For MoS2 (P6_3/mmc), we search for the number of layers that brings the band gap to 1.94 eV, allowing a deviation of 0.01 eV. All runs use non-SCC DFTB+LJ in DFTB+. These calculations start from structures that had already been relaxed with PBE+D3(BJ). Only the following settings are available for runs: 1, 2, 3 and 4 layers.

The first run, at 2 layers, gives 2.00 eV. The first value lies above the target. To learn which way to move, we add a run at 1 layer, giving 2.14 eV. We moved away from the target, so the next run is at 3 layers, on the opposite side. It gives 1.94 eV. This result is close enough to the target of 1.94 eV, and we stop here after three runs.

It helps to see all the runs together. The table gives them in the order in which they were done.

| layers | band gap (eV) |
|---|---|
| 2 | 2.00 |
| 1 | 2.14 |
| 3 | 1.94 |